Our target is a band gap of 5.1 eV, with a tolerance of 0.2 eV, somewhere among 11 crystals of space group Cm. We calculate the candidates one by one with G0W0@PBEsol in VASP 6.6.1. The geometries used here come from an earlier relaxation with PBEsol. To guide the choice, here is the mean atomic mass of every candidate, known before the search.

```
candidate    mean atomic mass (u)
CsRbTeSe4                   94.55
Al3SbAsP                    51.43
Cs2Ge2I3Br3                103.15
Tl3AsSe2S                  125.44
SiGe                        50.36
Ge2TeS                      76.23
AlGaS3                      38.58
Na2Li2VInO6                 26.80
SiGeN2O                     28.95
Tl2Ge2I3Br3                117.44
Si7Ge                       33.65
```

To choose the next candidate, the workflow relies on earlier results for crystals of space group Cm: in these, a higher mean atomic mass mostly comes with a smaller band gap. Our first calculation, for Ge2TeS, gives a band gap of 0.6 eV. The result is below the target. We move to a crystal with a lower mean atomic mass, Na2Li2VInO6 at 26.80 u, and obtain 5.0 eV. This crystal therefore meets the target of 5.1 eV, and the search is complete after two runs.